At which pressure does MgGeO3 (R-3) have a lattice parameter a of 4.8403 Å, within 0.0040 Å? This is determined with LDA calculations in Quantum ESPRESSO 7.5. Only the following settings are available for runs: 0, 4, 8 and 12 GPa.

Starting at 0 GPa gives 4.9183 Å. The current value is too high, and pressure usually shortens the lattice parameters. The search therefore moves to 4 GPa. The result there is 4.8906 Å.

A straight-line estimate gives about 11.3 GPa. The nearest setting, 12 GPa, yields 4.8418 Å. The search ends at 12 GPa: 4.8418 Å meets 4.8403 Å, after three runs.